In this search, the setting that changes is the pressure, and the goal is a Drude plasma energy of 9.184 eV for Ru (hcp), within 0.020 eV. All runs use PBEsol in the unnamed plane-wave code. The calculations can only be carried out at a fixed set of settings, namely 0, 4, 8, 12 and 16 GPa.

A first calculation at 0 GPa yields 8.915 eV. The first run already used a setting at one end of the available range, and its result came out too low. That leaves only settings on one side to try, so the next run uses 4 GPa. It gives 9.011 eV.

A linear estimate from the last two runs puts the target near 11.2 GPa. The nearest setting we can use is 12 GPa, and it yields 9.195 eV. This result is within the tolerance, which brings the search to an end.